The biaxial strain in the (100) plane that gives NbWSi3Ge (Amm2) a chosen density

Here, PBEsol calculations in GPAW locate the biaxial strain in the (100) plane that gives NbWSi3Ge (Amm2) a density of 8.237 g/cm³ to within 0.020 g/cm³. Runs are possible at 0, +1.2, +2.4 and +3.6 % only.

The first run, at 0 %, gives 8.405 g/cm³. The value so far is too high. Since stretching a crystal usually lowers its density, the search moves to +1.2 %, which gives 8.236 g/cm³. This result is close enough to 8.237 g/cm³, and the search ends after two runs.